**Biaxial strain in the (110) plane and the in-plane stress of GaN (zinc blende)**

Problem: determine the biaxial strain in the (110) plane that gives GaN (zinc blende) an in-plane stress of -10.8 GPa ± 1.0 GPa. Method: PBEsol, as run in VASP. Only the settings -2.4, -1.2, +1.2 and +2.4 % can be computed.

The first run, at +2.4 %, gives 9.2 GPa. So far the value is too high. It is known that more stretching needs more tensile stress. The search therefore moves to -1.2 %, with the result -5.0 GPa. From a linear estimate based on the last two runs, the target should be reached at roughly -2.7 %. The nearest available setting is -2.4 %, so the next run is made there. It gives -10.2 GPa. This agrees with the target of -10.8 GPa to within the tolerance, which ends the search after three runs.

The table that follows summarizes every run above, ordered as performed.

| strain (%) | in-plane stress (GPa) |
|---|---|
| 2.4 | 9.2 |
| -1.2 | -5.0 |
| -2.4 | -10.2 |